**Search over biaxial strain in the (0001) plane for a target strain normal to the plane in Ge3Sn (P-3m1)**

For Ge3Sn (P-3m1), runs with SevenNet-l3i5 in SevenNet 0.13.0 search for the biaxial strain in the (0001) plane that brings the strain normal to the plane to 1.2 %, within 0.2 %. Sampling is restricted to -1.6, -0.8, +0.8 and +1.6 %, with nothing in between.

With -1.6 % as the starting point, the value is 1.5 %. It is known that a crystal that is stretched in a plane usually gets thinner across it. With the current value too high, that points to +0.8 %, and the run there gives -0.8 %. The target lies between the results at -1.6 % and +0.8 %, so -0.8 % is next. It gives 0.7 %. The search ends without a match. Results for -1.6 % and -0.8 %, which are neighbours among the available settings, lie on either side of 1.2 %, yet both fall outside the tolerance. The nearer one is -1.6 %, with 1.5 %. Linear interpolation puts the target at roughly -1.30 %.